Here the strain along [100] under uniaxial stress is varied until the volume per atom of In2PN (Pmc2_1) lies within 0.010 Å³ of 19.853 Å³. Every run uses SevenNet-l3i5+D3(BJ) and the program SevenNet 0.13.0. It should be borne in mind that the computations are limited to -2, -1, 0, +1 and +2 %.

We begin at 0 % and obtain 19.922 Å³. As the current value is too high and stretching a crystal usually gives it more volume, the search moves to −1 %. This gives 19.848 Å³. That result is close enough to the target of 19.853 Å³, and the search ends after two runs. To hit 19.853 Å³ exactly, interpolation between the runs points to a setting of about −0.93 %.